A scan over the share of Li replaced by Na to reach a wanted mean nearest-neighbour distance for LiNbO3 (R3c)

Using VASP with PBEsol, we search for the share of Li replaced by Na at which LiNbO3 (R3c) has a mean nearest-neighbour distance of 1.9765 Å, to within 0.0040 Å. Runs can be done at 0, 25, 50, 75 and 100 %, but not at any setting in between or beyond.

At 0 %, the first result is 1.9171 Å. The value from the first run, taken at one end of the settings, is too low. Settings on one side are all that is left to try. Next comes 50 %, giving 1.9573 Å. A straight line through the last two runs reaches the target at about 74 %. The nearest available setting is 75 %, which gives 1.9757 Å. That falls close enough to 1.9765 Å, and the search is done.